**Hf3Si2 (P4/mbm): solving for the share of Hf replaced by Ti at a wanted mean nearest-neighbour distance**

For Hf3Si2 (P4/mbm), I searched for the share of Hf replaced by Ti that gives a mean nearest-neighbour distance of 2.53 Å within 0.01 Å, using PET-MAD-S 1.6 in UPET 0.3.1. The setting can only take the values 0, 16.7, 50, 83.3 and 100 %.

The initial calculation at 16.7 % gives 2.59 Å.

Above the target, and one run cannot tell which way to move. At 83.3 %: 2.53 Å. This meets the target within the tolerance. Total: two runs.